AlInAsP (Pm): finding the strain along [010] under uniaxial stress that gives the wanted volume per atom

The task: find the strain along [010] under uniaxial stress at which AlInAsP (Pm) has a volume per atom of 24.148 Å³, within 0.020 Å³. We use PBEsol in GPAW 26.7.0 for each run. Keep the available settings in mind. They are -1.5, 0, +1.5 and +3 %, and nothing in between.

The first run, at 0 %, gives 24.003 Å³. With the value too low, we look to what we know: stretching a crystal usually gives it more volume. This points to +1.5 %, which gives 24.159 Å³. That falls within the tolerance. We are done after two runs. Between the runs, interpolation gives about +1.39 % for exactly 24.148 Å³.